# Selecting a crystal by transverse speed of sound from a set of crystals of space group I4/mmm

Using PET-MAD-S 1.6 calculations in UPET, one crystal at a time, we look among 11 crystals of space group I4/mmm for a transverse speed of sound of 2.88 km/s, within 0.10 km/s. The table below lists, for each candidate, the mean nearest-neighbour distance obtained in earlier calculations.

\begin{tabular}{lr}
\hline
candidate & mean nearest-neighbour distance (Å) \\
\hline
Na2MgF4 & 2.009 \\
Rb2MgF4 & 2.245 \\
Hf6Ta & 3.063 \\
Sc2AlGaN4 & 2.066 \\
CuAgSn & 2.718 \\
HfTi2CN2 & 2.128 \\
Pb8Te4Se3S & 3.122 \\
NaLi2Si & 2.812 \\
K2MgF4 & 2.169 \\
YPd2Si2 & 2.534 \\
Zr2TaC2N & 2.243 \\
\hline
\end{tabular}

Earlier results for crystals of space group I4/mmm show that mean nearest-neighbour distance and transverse speed of sound mostly move in opposite directions, so that a larger mean nearest-neighbour distance tends to go with a smaller value of transverse speed of sound. We use this to guide the choice among the candidates. For Na2MgF4, our first candidate, the result is 3.53 km/s. The value lies above the target, so the next candidate should have a larger mean nearest-neighbour distance. We take Zr2TaC2N, with 2.243 Å, and obtain 4.05 km/s. The result for Zr2TaC2N moved away from the target, against the rule of thumb, so the mean nearest-neighbour distance is not all that counts. We continue the search. Since the result is too high, we choose YPd2Si2, whose mean nearest-neighbour distance of 2.534 Å is larger. The calculation gives 2.84 km/s. This crystal is therefore the one we were looking for.